The aim is to identify one of 16 crystals that contain cadmium with a band gap of 2.200 eV, accurate to 0.100 eV, and HSE06 calculations in PySCF are carried out candidate by candidate. Before these calculations, all structures were relaxed using PBE. The mean atomic mass of every candidate is already known and is listed in the following table.

| candidate | mean atomic mass (u) |
|---|---|
| Cd2AsCl (P3m1) | 83.80 |
| CdHgS2 (Pmn2_1) | 94.28 |
| CdS (wurtzite) | 72.23 |
| CsCdCl3 (cubic perovskite) | 70.33 |
| KCdCl3 (cubic perovskite) | 51.57 |
| CdHgS2 (P3m1) | 94.28 |
| RbCdCl3 (cubic perovskite) | 60.85 |
| ZnCdSe2 (P3m1) | 83.93 |
| CdZnS2 (P-4m2) | 60.48 |
| HgCdSe2 (P3m1) | 117.74 |
| Cd3HgSeS3 (Pm) | 89.12 |
| ZnCdHgS3 (P3m1) | 79.09 |
| Cd3HgSe4 (Pm) | 106.71 |
| ZnCdHgSe3 (P3m1) | 102.55 |
| Cd2PbSeS2 (P3m1) | 95.85 |
| ZnCdSe2 (Pmc2_1) | 83.93 |

For crystals that contain cadmium, earlier results show that the mean atomic mass and the band gap mostly move in opposite directions, with a higher mean atomic mass usually coinciding with a smaller band gap, and the search made use of this. The first candidate is ZnCdHgS3, whose band gap comes out as 1.155 eV. As the result falls short of the target, the search turns to a crystal with a lower mean atomic mass, namely CdZnS2 (60.48 u), and obtains 2.138 eV. The crystal thus satisfies the requirement, and the search concluded after two runs.